The aim is to find, among 8 sheets that contain indium, a crystal whose ionisation energy is 5.59 eV to within 0.05 eV. Each candidate is calculated in turn with PBE+D3(BJ) using Quantum ESPRESSO.

Earlier calculations already give the mean nearest-neighbour distance for every candidate, as listed here:

```
candidate,form,mean nearest-neighbour distance (Å)
In2SeS,single layer,2.5971
InTe,3 layers,2.8233
In2PBr,single layer,2.6681
InSe,3 layers,2.6867
InClO,2 layers,2.2786
InSb2S4Cl,single layer,2.5662
In4Te2SeS,single layer,2.6678
LiInI2Br2,2 layers,2.7696
```

Since earlier results for sheets that contain indium show that a larger mean nearest-neighbour distance mostly comes with a lower ionisation energy, that relation is used to decide which candidate to try. For the first candidate, InTe, the calculated ionisation energy is 4.81 eV. Being too low, this calls for a candidate with a mean nearest-neighbour distance that is smaller. In2PBr, at 2.6681 Å, gives 5.55 eV. This is the crystal we were looking for, so the search stops here.